Among 11 crystals with the wurtzite structure, we looked for one with a minimum direct gap of 1.279 eV, within 0.100 eV. The minimum direct gap was calculated with PBE+D3 in VASP 6.6.1, candidate by candidate. The table below lists the known mean atomic mass of each candidate.

```
candidate  mean atomic mass (u)
SiC                       20.05
ZnTe                      96.49
ZnS                       48.72
AlN                       20.49
GaN                       41.87
MgTe                      75.95
BP                        20.89
CdSe                      95.69
CdTe                     120.00
GaAs                      72.32
CdS                       72.23
```

We relied on a trend seen in crystals with the wurtzite structure. Where the mean atomic mass was higher, the minimum direct gap was mostly smaller. The next candidate was picked on that basis. The search began with BP, which gave 2.738 eV. This was too high. We picked ZnS, with a higher mean atomic mass of 48.72 u. The result was 2.232 eV. From the last two results, a straight line pointed to a mean atomic mass near 101.14 u. We took ZnTe, whose mean atomic mass was 96.49 u. It gave 1.265 eV. This was the crystal we were looking for. The search stopped.